The aim is to find the pressure at which the lattice parameter b of TaMo7 (C2/m) reaches 8.8120 Å, within 0.0080 Å. Calculations with LDA in GPAW 26.7.0 are used. The available settings are limited to 0, 4, 8 and 16 GPa.

The first run, at 4 GPa, gives 8.7938 Å.

As the value is too low and pressure usually shortens the lattice parameters, the next run uses 0 GPa. The result is 8.8339 Å. Settings 0 GPa and 4 GPa are neighbours, and their results lie on either side of the target, 8.8120 Å. Neither is within tolerance, so no setting qualifies. The closest result is 8.7938 Å, for 4 GPa, and a straight line between the two reaches the target at about 2.2 GPa.